**MgH2 (rutile): the strain along [110] under uniaxial stress needed for a target volume per atom**

Target: a volume per atom of 9.99 Å³, within 0.01 Å³, for MgH2 (rutile). Setting varied: strain along [110] under uniaxial stress. Method: PBEsol in Quantum ESPRESSO 7.5. Calculations are available only at -1, -0.5, 0, +0.5 and +1 %.

At 0 %, the first run yields 10.02 Å³. So far the result is too high. Because stretching a crystal usually gives it more volume, the search moves to -0.5 %. The result there is 9.98 Å³. This is within the tolerance, so the search ends.